Finding the biaxial strain in the (001) plane at which BaSe (rock salt) reaches a target in-plane stress

For BaSe (rock salt), the biaxial strain in the (001) plane giving an in-plane stress of 1.95 GPa within 0.20 GPa is located with PBEsol calculations in GPAW. Computations were restricted to -2, -1, +1 and +2 %.

The calculation at −1 % comes first and gives −1.11 GPa.

The current value is too low, and more stretching needs more tensile stress. Accordingly, +1 % is tried next and yields 0.97 GPa.

A linear estimate from the last two runs puts the target at about +1.9 %. The nearest setting available is +2 %, which gives 1.81 GPa.

The result matches the target of 1.95 GPa within tolerance, and no further runs are needed.